## Adjusting biaxial strain in the (010) plane to obtain a given volume per atom for AlIn2As3 (Cc)

At which biaxial strain in the (010) plane does the volume per atom of AlIn2As3 (Cc) come to 26.97 Å³, within 0.07 Å³? I settle this with PET-OMAD-S calculations in UPET. The set of settings I can compute is fixed to -2, -1, 0, +1 and +2 %, and no other setting can be checked.

My first calculation is at 0 %, with a result of 26.29 Å³.
The last run left the value too low. Given that stretching a crystal usually gives it more volume, the next setting should be +2 %. With it I get 26.99 Å³.
With this the target is met, and I close the search after two runs.
Interpolated between the runs, the value of exactly 26.97 Å³ lies at about +1.94 %.